Matching a required volume per atom within a set of crystals of three elements

Among 13 crystals of three elements, one is sought whose volume per atom equals 31.5 Å³ within 1.0 Å³. The candidates are calculated one after the other with PBE in the unnamed code.

The following table gives the mean atomic mass of all candidates, as known beforehand.

| candidate | mean atomic mass (u) |
|---|---|
| Be3Cd2Te (I4/mmm) | 63 |
| Si5GeC6 (C222) | 24 |
| HgPbH3 (cubic perovskite) | 82 |
| CoPdO2 (R-3m) | 49 |
| Hf3WSi2 (I4/mmm) | 129 |
| Li2TiO2 (P4/mmm) | 19 |
| Zr4Al2C (I4/mmm) | 62 |
| TaAg2Br6 (Fm-3m) | 97 |
| Zn4BeO (P3m1) | 48 |
| CdTeSe3 (R3m) | 95 |
| SiBi2Te5 (P3m1) | 136 |
| MgBe2I6 (R-3) | 89 |
| Sc5SbSe2 (P6/mmm) | 63 |

Earlier results for crystals of three elements show that those with a higher mean atomic mass mostly have a larger volume per atom. This guides the choice of candidates.

1. The first candidate is Zr4Al2C, whose volume per atom comes out as 20.5 Å³.
2. The result lies below the target. The next choice is therefore TaAg2Br6, whose mean atomic mass of 97 u is higher. Its result is 30.4 Å³.
3. The value is too low. Taking Hf3WSi2 next, whose mean atomic mass is 129 u and thus higher, gives 25.2 Å³.
4. The rule of thumb fails for Hf3WSi2, whose result moved away from the target. The mean atomic mass is thus not decisive on its own, and further candidates are calculated. Since the value is too low, a candidate with a higher mean atomic mass is chosen, namely SiBi2Te5 (136 u). The calculation gives 31.2 Å³.

The result matches the target of 31.5 Å³ within the tolerance, so this crystal is the one looked for, found after four runs.